# Finding a crystal with a given density of states near the Fermi level among films that contain titanium

Which of 12 films that contain titanium has a density of states near the Fermi level of 0.55 states/eV per atom, within 0.04 states/eV per atom? We calculate the density of states near the Fermi level for one candidate at a time, with PBEsol in GPAW. Earlier work gives us the mean nearest-neighbour distance for all candidates. The table collects them.

```
candidate        crystal structure                     film  mean nearest-neighbour distance (Å)
TiTa(100)                     Cmmm                    8.1 Å                                2.731
TiVSi2(100)                   Immm                    6.8 Å                                2.504
TiAg(0001)                       –   9 Å, Ag at the surface                                2.783
TiTa2(110)                       –  14 Å, Ti at the surface                                2.745
TiSi2(100)                    Fddd                    4.8 Å                                2.454
Ti2SiGe(100)                Pmn2_1                    5.5 Å                                2.484
TiTaNbC3(010)                 Imm2                    4.4 Å                                2.123
TiGaNiRu(110)                 P4mm                    6.5 Å                                2.492
Ti2CO(10-10)                  R-3m                    3.5 Å                                1.976
Ti3Mo2Ge10(001)                  –  11 Å, Mo at the surface                                2.579
TiC(001)                 rock salt                    8.6 Å                                2.109
TiMnGa2(110)                  Pmmm                    4.4 Å                                2.636
```

We draw on earlier results for films that contain titanium. In these, a larger mean nearest-neighbour distance mostly means a higher density of states near the Fermi level. That steers the choice.

The search begins with TiTa(100), at a density of states near the Fermi level of 1.39 states/eV per atom. Above the target. Next comes TiTaNbC3(010), with a smaller mean nearest-neighbour distance of 2.123 Å. It gives 0.43 states/eV per atom. Too low. TiSi2(100) has a larger mean nearest-neighbour distance, 2.454 Å. Its result is 0.63 states/eV per atom. We stop the search after three runs. The results and the rule behind the search say that the wanted crystal should have a mean nearest-neighbour distance between 2.123 Å and 2.454 Å. None of the untried candidates lies there. Among the crystals tried, TiSi2(100) comes closest, at 0.63 states/eV per atom.